The question is which of 11 crystals that contain copper has an effective hole mass of 0.722 mₑ, within 0.060 mₑ. The effective hole mass is calculated with PBEsol in ABINIT 10.8.3, for one candidate at a time. Below, the band gap of each candidate is given. All values stem from earlier calculations.

```
candidate   structure  band gap (eV)
AlInCu2O4        P2/m            1.0
LiIn2CuSe4        I-4            0.5
LiCuO            Cmme            1.0
Cu2AgI3         I-4m2            1.0
MgZnGaCuS4        I-4            1.5
Al2CuAgSe4        I-4            0.9
NaCu3O2          R-3m            1.3
NaCuH2Se2          C2            1.9
LuCuNCl          P3m1            1.5
NaCuH2O2           C2            1.9
Cu3AgO2          R-3m            0.7
```

Among crystals that contain copper, the band gap and the effective hole mass mostly rise together. So a larger band gap points to a larger effective hole mass. This guides the next choice. The search starts with LuCuNCl. It gives 1.837 mₑ. Since this is too high, Cu3AgO2 is chosen next. Its band gap, 0.7 eV, is smaller. It gives 0.469 mₑ. A linear estimate from the last two results places the target near a band gap of 0.8 eV. The closest remaining candidate is Al2CuAgSe4 (0.9 eV). It gives 0.341 mₑ. The result for Al2CuAgSe4 moved away from the target. This goes against the rule of thumb. So the band gap is not all that counts. The search goes on. Being too low, this pointed to a crystal with a larger band gap. The choice was LiCuO, with 1.0 eV, and it gave 0.754 mₑ. That matches the target. No further crystal needs to be checked.